# Finding a crystal with a chosen shear modulus among crystals of space group Pmm2

Which of 12 crystals of space group Pmm2 has a shear modulus of 54.88 GPa, within 1.00 GPa? The shear modulus is calculated with EAM in LAMMPS, one candidate at a time. Earlier calculations give the volume per atom of each candidate, listed below.

| candidate | volume per atom (Å³) |
|---|---|
| Fe2Ni3Pt3 | 12.2 |
| NiCu7Ag2Pt2 | 12.9 |
| Fe2NiPd | 12.5 |
| CoNi2Pd | 12.2 |
| Fe2Ni2PdPt3 | 12.8 |
| FeNi2Pd | 12.2 |
| Co3NiPdPt | 12.3 |
| Ag7Pd | 16.8 |
| Fe5Ni4AgPt2 | 12.2 |
| Co4Ni5Cu3 | 11.2 |
| CoAgAu2 | 15.5 |
| CoNiCuPd | 12.4 |

Earlier results for crystals of space group Pmm2 show that those with a larger volume per atom mostly have a lower shear modulus. This guides the choice of candidates. The calculation for NiCu7Ag2Pt2, the first candidate, gives a shear modulus of 37.11 GPa. As the value is below the target, Co4Ni5Cu3 is tried next, having a smaller volume per atom (11.2 Å³). It yields 73.35 GPa. As the value is above the target, Fe2Ni2PdPt3 is tried next, having a larger volume per atom (12.8 Å³). It yields 55.48 GPa. This crystal is the one sought, and the search ends here.